**Screening crystals that contain magnesium by band gap**

We calculate the band gap of 9 crystals that contain magnesium with PBE in Quantum ESPRESSO 7.5, one candidate at a time, until one comes within 0.09 eV of 2.29 eV. Each candidate's volume per atom is known from previous calculations and is listed below.

| candidate | volume per atom (Å³) |
|---|---|
| MgCd (Pmma) | 21.66 |
| MgSeO (R3) | 15.20 |
| BaMg2P2 (P-3m1) | 25.37 |
| Mg2TiGeO6 (R3) | 10.32 |
| Mg5ZnS6 (Cmmm) | 17.66 |
| MgSc (CsCl type) | 23.29 |
| MgInNi2 (Heusler) | 14.79 |
| MgSb2O6 (P4_2/mnm) | 11.75 |
| Mg2ZnS3 (P-3m1) | 17.46 |

Previous results for crystals that contain magnesium show band gap mostly decreasing as volume per atom increases, so the candidates are chosen with that in mind. We start with MgInNi2, which gives 0.00 eV. That is too low, so we move to a crystal with a smaller volume per atom: Mg2TiGeO6, at 10.32 Å³. It gives 3.19 eV. From the last two results, a linear estimate gives a volume per atom of about 11.58 Å³. MgSb2O6, at 11.75 Å³, is the closest remaining candidate, and the calculation gives 1.00 eV. Summary of the search: the results so far, together with the rule that steered it, place the wanted volume per atom between 10.32 Å³ and 11.75 Å³. None of the candidates left untried falls within those bounds, so the search ends with no match. The closest value came from Mg2TiGeO6, at 3.19 eV.